# Finding the pressure that gives GaIn3Se3S (P3m1) a target maximum zone-centre phonon frequency without LO shift

At which pressure does the maximum zone-centre phonon frequency without LO shift of GaIn3Se3S (P3m1) reach 310.0 cm⁻¹, within 2.0 cm⁻¹? Calculations with PET-OMat-S+D3(BJ) in UPET answer this. Calculations are available only at the following settings: 0, 2, 4 and 8 GPa.

We start at 0 GPa and obtain 272.2 cm⁻¹. The opening run took the outermost setting and fell short of the target. This leaves a single direction open. Moving to 4 GPa gives 295.2 cm⁻¹. From the last two runs, a linear estimate gives about 6.6 GPa. The closest available setting, 8 GPa, yields 309.6 cm⁻¹. Here the result meets the tolerance, and the search ends.